## Determination of the strain along [001] under uniaxial stress that sets the minimum optical phonon frequency of Al2CoRu (P4/mmm)

To find the strain along [001] under uniaxial stress giving Al2CoRu (P4/mmm) a minimum optical phonon frequency of 169.15 cm⁻¹ (tolerance 0.50 cm⁻¹), a series of MACE-MPA-0 calculations was run in MACE. Permitted settings for the runs: -3, -1.5, 0, +1.5 and +3 %.

Run 1 at 0 % gives 165.10 cm⁻¹. Too low. With a single point the direction is undetermined, so +1.5 % is tried next and gives 162.07 cm⁻¹. A straight line through the last two points meets the target at about -2.0 %, so the next run is at -1.5 %, the nearest available setting. It gives 167.61 cm⁻¹. A straight line through the last two runs reaches the target at about -2.3 %. The nearest available setting is -3 %, which gives 169.50 cm⁻¹. The result is within the tolerance, so no further runs are needed. Total: four runs.